Search over pressure for the density of Rb2Se (antifluorite)

At which pressure does the density of Rb2Se (antifluorite) reach 3.36 g/cm³, within 0.03 g/cm³? Calculations with r2SCAN in VASP answer this. Values are available at 0, 1, 2 and 4 GPa. Other settings have no entries.

The first run, at 4 GPa, gives 3.79 g/cm³. The last value was too high. It is known that pressure raises the density. The next run therefore uses 2 GPa, and the result is 3.53 g/cm³. By a straight line through the last two points, the target lies at about 0.7 GPa. Nearest setting: 1 GPa. Result: 3.37 g/cm³. This is within the tolerance. The search ends here.